For Ca2CuBr2O2 (single layer), we look for the biaxial strain in its plane that brings the maximum zone-centre phonon frequency without LO shift to 547.4 cm⁻¹, within 4.0 cm⁻¹. Each setting is calculated with PBEsol, using the unnamed plane-wave code. Only the following settings can be run: 0, +0.8, +1.6 and +2.4 %.

Starting at 0 %, the value comes out as 630.7 cm⁻¹. Next run: +1.6 %, which gives 575.5 cm⁻¹. It was chosen because the first run used a setting at one end of the range and gave too high a value, so all remaining candidates lie on one side. A straight line through the last two runs reaches the target at about +2.41 %. The nearest available setting is +2.4 %, which gives 549.4 cm⁻¹. The result falls within the tolerance. No further runs are needed.